# Reaching a set electron affinity in YScInN3 (P3m1) by changing the thickness of a film with (11-20) faces

For YScInN3 (P3m1), which thickness of a film with (11-20) faces brings the electron affinity to 3.17 eV, within 0.02 eV? We calculate it with PBEsol, using VASP. Only 5, 6.6, 8.3 and 10 Å are possible settings for a run here.

Run one, at 6.6 Å: 2.94 eV. The value falls short, but one run gives no direction. At 8.3 Å we get 2.81 eV. That step went the wrong way, so we try 5 Å, on the other side. It gives 3.17 eV. This is close enough to 3.17 eV, within the tolerance. The search ends after three runs.

All the runs so far appear below, from first to last.

```
thickness (Å),electron affinity (eV)
6.6,2.94
8.3,2.81
5,3.17
```